At which biaxial strain in the (0001) plane does the minimum direct gap of GaInSe2 (P-6m2) reach 0.618 eV, within 0.030 eV? Calculations with PBE+D3(BJ) in VASP answer this. The calculations are limited to -1.6, -0.8, 0, +0.8 and +1.6 %.

The run at 0 % comes first and gives 0.470 eV. Since the value is too low and one run leaves the direction open, we test −1.6 % and get 0.772 eV. A linear estimate from the last two runs puts the target at about −0.78 %, so we run the closest setting, −0.8 %, and get 0.621 eV. That is within tolerance, so no further run is needed. The search took three runs.